## NbMo2N3 (P-6m2): setting the volume per atom through the choice of biaxial strain in the (10-10) plane

Which biaxial strain in the (10-10) plane brings the volume per atom of NbMo2N3 (P-6m2) to 10.51 Å³, within 0.01 Å³? Calculations with PET-OMat-S in UPET can answer this. Please keep in mind that only -1, -0.5, 0, +0.5 and +1 % can be computed. Intermediate settings are not accessible.

At 0 %, the calculation gives 10.40 Å³.

Because stretching a crystal usually gives it more volume, and the current value is too low, the appropriate next step is +0.5 %. The run there gives 10.47 Å³.

A straight line through the last two runs reaches the target at about +0.79 %. The nearest available setting is +1 %, which gave 10.53 Å³.

Between +0.5 % and +1 %, two adjacent settings, the result passes the target of 10.51 Å³, but neither lies within the tolerance. The search therefore concludes without a match. The nearest result is that of +1 %, at 10.53 Å³, and a straight line between the two results suggests the target would be reached at approximately +0.83 %.